## Matching a wanted minimum direct gap within crystals that contain niobium: a computational search

We search 14 crystals that contain niobium for one with a minimum direct gap of 2.228 eV (to within 0.100 eV), calculating candidates one by one with r2SCAN in the unnamed code. For each candidate, the formation energy is already known from earlier calculations:

| candidate | formation energy (eV/atom) |
|---|---|
| Nb2Se5 (Pbam) | -0.56 |
| NbAlO4 (P-4m2) | -2.88 |
| Rb2TaNbO6 (P4/mmm) | -2.75 |
| Li2NbVO6 (R-3) | -2.57 |
| Sr2NbBiO6 (Amm2) | -2.57 |
| Sr3Nb2O8 (R-3m) | -3.15 |
| BaNb6O16 (Amm2) | -2.96 |
| TaNbO5 (Cmmm) | -2.82 |
| Sr2NbInO6 (P4/mmm) | -2.80 |
| Sc2NbSbO8 (Cm) | -2.91 |
| Y3NbO7 (Pnma) | -3.64 |
| MgNb2S4 (Pnnm) | -1.47 |
| NbAu3Se4 (P-43m) | -0.38 |
| Sr2NbAlO6 (Fm-3m) | -3.30 |

In earlier results for crystals that contain niobium, candidates with a higher formation energy were mostly those with a smaller minimum direct gap. This informs which one we try next.

Our first calculation, for BaNb6O16, yields 2.875 eV. The value is above the target. The next candidate should have a higher formation energy. Li2NbVO6 has -2.57 eV/atom, and it gives 1.669 eV. The last two results point, on a straight line, to a formation energy of about -2.75 eV/atom. The nearest remaining crystal is Rb2TaNbO6, with -2.75 eV/atom, giving 2.302 eV. With this result the crystal meets the target of 2.228 eV, and we stop after three runs.